**Searching crystals that contain tin for a target band gap**

We sought to identify which of 12 crystals that contain tin has a band gap of 2.4 eV, to within 0.1 eV, by calculating the band gap of one candidate at a time with PW91 in ABINIT. All calculations were carried out on structures relaxed beforehand with PBEsol. The mean atomic mass, which is already known for every candidate, is listed below.

```json
[
  {"candidate": "Ti4GaSn (P-6m2)", "mean atomic mass (u)": 63.3},
  {"candidate": "HfTiSn2O6 (P4/mmm)", "mean atomic mass (u)": 56.0},
  {"candidate": "Si5SnC6 (P3m1)", "mean atomic mass (u)": 27.6},
  {"candidate": "Ti2Sn (P6_3/mmc)", "mean atomic mass (u)": 71.5},
  {"candidate": "SnO2 (Pbcn)", "mean atomic mass (u)": 50.2},
  {"candidate": "Ta2MnSnO8 (C2/m)", "mean atomic mass (u)": 55.3},
  {"candidate": "SnC2O6 (C222)", "mean atomic mass (u)": 26.5},
  {"candidate": "ZnSnO3 (R3c)", "mean atomic mass (u)": 46.4},
  {"candidate": "SnO2 (P3_121)", "mean atomic mass (u)": 50.2},
  {"candidate": "Ge2Sn (P3m1)", "mean atomic mass (u)": 88.0},
  {"candidate": "Ba2TiSnO6 (P4/mmm)", "mean atomic mass (u)": 53.7},
  {"candidate": "Ni2AuSn (Heusler)", "mean atomic mass (u)": 108.3}
]
```

Among crystals that contain tin, earlier results show that a higher mean atomic mass generally goes with a smaller band gap. This trend guided the choice of candidates.

We began with Ti4GaSn, for which the band gap was calculated to be 0.0 eV. To raise the value, a candidate with a lower mean atomic mass was selected. SnC2O6, with 26.5 u, gave 2.4 eV. This crystal thus satisfies the target of 2.4 eV and concludes the search.